We run VASP 6.6.1 with PBE+D3(BJ) at several values of the biaxial strain in the (010) plane until the mean nearest-neighbour distance of ZnCd2Cl6 (C2/m) lies within 0.001 Å of 2.556 Å. Runs are possible only at -0.8, 0, +0.8 and +1.6 %, and the search therefore stays within this set.

Starting at 0 %, we find 2.551 Å. So far the value is too low. We know that stretching a crystal usually moves its atoms apart. The next run therefore uses +1.6 % and returns 2.559 Å. A straight line through the last two runs reaches the target at about +1.00 %. The nearest available setting is +0.8 %, and it gives 2.556 Å. This lies within the tolerance, and the search ends after three runs.